# Identification among crystals that contain hafnium of a crystal with a given maximum zone-centre phonon frequency without LO shift

This entry records the search for a crystal, among 10 crystals that contain hafnium, with a maximum zone-centre phonon frequency without LO shift of 780 cm⁻¹, within 20 cm⁻¹. The maximum zone-centre phonon frequency without LO shift is calculated with SevenNet-0 in SevenNet, one candidate at a time.

For all candidates, the mean atomic mass is available in advance, as shown below.

| candidate | structure | mean atomic mass (u) |
|---|---|---|
| Ba3HfTi2O9 | P-3m1 | 55.35 |
| HfNbIr2O8 | C2/m | 65.32 |
| Sr2ZrHfS6 | P-3m1 | 63.73 |
| HfNiSi2Ge2 | F222 | 73.10 |
| Ba3Zr2HfO9 | Cmmm | 61.13 |
| HfNi2Sb | Heusler | 104.41 |
| HfSi2GeO8 | Cm | 36.27 |
| Sr2ZrHfO6 | I4/m | 54.09 |
| Hf2AlCu | P3m1 | 111.88 |
| HfVGe2 | P4/mmm | 93.67 |

Earlier results for crystals that contain hafnium show that those with a higher mean atomic mass mostly have a lower maximum zone-centre phonon frequency without LO shift. This trend guides the choice of the next candidate.

HfVGe2 is taken as the starting candidate, and its maximum zone-centre phonon frequency without LO shift is found to be 267 cm⁻¹. This lies below the target. With its lower mean atomic mass of 54.09 u, Sr2ZrHfO6 is calculated next and gives 785 cm⁻¹. With this result inside the tolerance, the crystal sought has been found after two runs.